Problem: at which biaxial strain in the (100) plane does the density of Ga2In2AsN3 (Pmm2) reach 6.287 g/cm³, within 0.005 g/cm³? I answer this with PBEsol calculations in VASP. Runs are only possible at 0, +0.5, +1 and +1.5 %.

My first calculation is at 0 %, and the result is 6.393 g/cm³. So far the value is too high. From physics, stretching a crystal usually lowers its density. I therefore continue with +0.5 %, and the result is 6.356 g/cm³. A linear estimate from the last two runs puts the target at about +1.43 %. I use the nearest setting, +1.5 %, and obtain 6.289 g/cm³. The result lies within the tolerance, and I end the search.

I collect all of these runs in the following table, in the order in which I made them.

```
strain (%)	density (g/cm³)
0	6.393
0.5	6.356
1.5	6.289
```